To find which of 9 crystals that contain silicon reaches a density of 9.70 g/cm³ within 0.20 g/cm³, calculations with PBE in VASP are made candidate by candidate.

The following table gives the known mean atomic mass of each candidate.

| candidate | structure | mean atomic mass (u) |
|---|---|---|
| TaSi7C8 | P3m1 | 29.60 |
| Ti5Si3 | P6_3/mcm | 40.45 |
| TaSi4C5 | Imm2 | 35.33 |
| Ti3CoSi8 | Pm-3m | 35.60 |
| SiC2N4 | Cc | 15.45 |
| Y2Si | R-3m | 68.63 |
| Si2GeSn3N8 | Pm | 42.64 |
| CoPtSi2 | Pmm2 | 77.55 |
| HfTiW2Si4 | Pmm2 | 88.30 |

For crystals that contain silicon, earlier results indicate that the density is mostly higher where the mean atomic mass is higher. The search uses this as a guide.

To begin with, SiC2N4 is calculated and yields 3.39 g/cm³.

Next, because the value is too low, comes CoPtSi2, whose mean atomic mass of 77.55 u is higher. Its result is 9.84 g/cm³.

The crystal thus meets the target within the tolerance, and the search ended.